Task: find which of 15 crystals of space group P4/mmm has a formation energy of -2.1952 eV/atom, within 0.1000 eV/atom. The formation energy is calculated for one candidate at a time with LDA in SIESTA 5.4.2.

The mean nearest-neighbour distance of every candidate is known from earlier calculations and is listed below.

| candidate | mean nearest-neighbour distance (Å) |
|---|---|
| RbHf2AlO6 | 2.0114 |
| Al4Ni2CuAg | 2.5139 |
| Pb4Te2SeS | 3.1108 |
| Ba2GePbO6 | 2.1437 |
| CaPdO2 | 2.1109 |
| NaAu2N | 2.1442 |
| Al2CoMo | 2.4833 |
| Ba2ScTaO6 | 2.1459 |
| NbFePb2O6 | 2.0776 |
| NbSe2F | 2.2367 |
| TaAlRu2 | 2.6288 |
| HfTaGe2 | 2.6171 |
| CsZn4Bi2As | 2.7972 |
| Sr2TiPbO6 | 2.1242 |
| NiAgRu2 | 2.5674 |

The choice is guided by earlier results for crystals of space group P4/mmm: a larger mean nearest-neighbour distance there mostly comes with a higher formation energy.

1. The first candidate is CaPdO2, with a formation energy of -2.0437 eV/atom.
2. To lower the result, NbFePb2O6 is tried, with a smaller mean nearest-neighbour distance of 2.0776 Å. It gives -2.0972 eV/atom.

The crystal therefore meets the target -2.1952 eV/atom, which completes the search.